Among 9 crystals of three elements, one is sought with a bulk modulus of 192 GPa, within 2 GPa. Since each bulk modulus must be calculated with PET-MAD-S 1.6+D3(BJ) in UPET, the candidates are taken one by one.

Earlier calculations give the mean nearest-neighbour distance for each candidate, as shown below.

\begin{tabular}{lr}
\hline
candidate & mean nearest-neighbour distance (Å) \\
\hline
Al2SeS (P6\_3mc) & 2.3778 \\
In6BAs7 (R3m) & 2.5070 \\
Mg3Cd5Te8 (Amm2) & 2.7918 \\
Ga4InAs5 (I-4) & 2.4613 \\
La2Br5Cl (Pm) & 3.0490 \\
B4P3N (Pmm2) & 1.7770 \\
Al4As3P (P-43m) & 2.4076 \\
Ga3As2P (P3m1) & 2.3955 \\
MgPb2Br6 (P-31m) & 2.7731 \\
\hline
\end{tabular}

Among crystals of three elements, a larger mean nearest-neighbour distance has mostly been found together with a lower bulk modulus in earlier results. The search makes use of this. The calculation for Ga4InAs5, the first candidate, yields 63 GPa. Since the value lies below the target, Al2SeS follows, with its smaller mean nearest-neighbour distance of 2.3778 Å. It yields 34 GPa. The result for Al2SeS moved away from the target, against the rule of thumb, so the mean nearest-neighbour distance is not all that counts. The search continues. Since the value lies below the target, B4P3N follows, with its smaller mean nearest-neighbour distance of 1.7770 Å. It yields 191 GPa. This crystal is therefore the one that was sought, and the search ends here.